Using PBE+D3(BJ) in GPAW 26.7.0, we determine at which biaxial strain in the (0001) plane the minimum direct gap of Al3Ga5Se8 (P3m1) comes to 1.222 eV, within 0.030 eV. The data set covers the settings 0, +1, +2 and +3 % and no others.

The search starts at +2 %, and the value there is 0.784 eV.

The value falls short of the target, but from one run the direction cannot be known. A second run at 0 % gives 1.240 eV. That result is close enough to the target of 1.222 eV, and no further runs are needed.